Selecting by electron affinity from a set of films with (11-20) faces

Among 10 films with (11-20) faces, one with an electron affinity of 3.911 eV, within 0.030 eV, is to be found. Candidates are calculated one by one with PBE+D3(BJ) in VASP. A relaxation with r2SCAN preceded these calculations and provided the crystal structures.

Earlier calculations give the band gap of each candidate, listed in the table below.

| candidate | crystal structure | film | band gap (eV) |
|---|---|---|---|
| AlInSbP(11-20) | R3m | 10.8 Å | 0.8 |
| GaInAs2(11-20) | R3m | 10.4 Å | 0.8 |
| Al4Sb3As(11-20) | R3m | 10.7 Å | 0.6 |
| Hg3TeS2(11-20) | P3m1 | 6.6 Å | 0.8 |
| KSrCO3F(11-20) | P-6m2 | 13.1 Å | 3.6 |
| InN(11-20) | wurtzite | 3.6 Å | 1.1 |
| Ga2BAs3(11-20) | P3m1 | 7.7 Å | 0.8 |
| MgZnSe2(11-20) | P3m1 | 10.4 Å | 2.3 |
| Al5SbAs3P(11-20) | R3m | 4.0 Å | 1.9 |
| GaAs(11-20) | wurtzite | 6.1 Å | 0.9 |

For films with (11-20) faces, earlier results suggest that the electron affinity tends to be smaller when the band gap is larger. We let this guide the search.

Starting with MgZnSe2(11-20), we find an electron affinity of 3.600 eV.

The value falls short, which points to a crystal with a smaller band gap. For InN(11-20) (band gap 1.1 eV) the calculation yields 4.343 eV.

Drawing a straight line through the last two points, we expect the target near a band gap of 1.8 eV. The closest remaining candidate is Al5SbAs3P(11-20), at 1.9 eV, which yields 3.670 eV.

The last step is to compare the remaining candidates with the range the search now calls for. By the search rule and the results so far, a band gap between 1.1 eV and 1.9 eV is needed to reach 3.911 eV. None of the untried candidates has one. With three runs made in total, the search ends, and the closest result belongs to Al5SbAs3P(11-20), with 3.670 eV.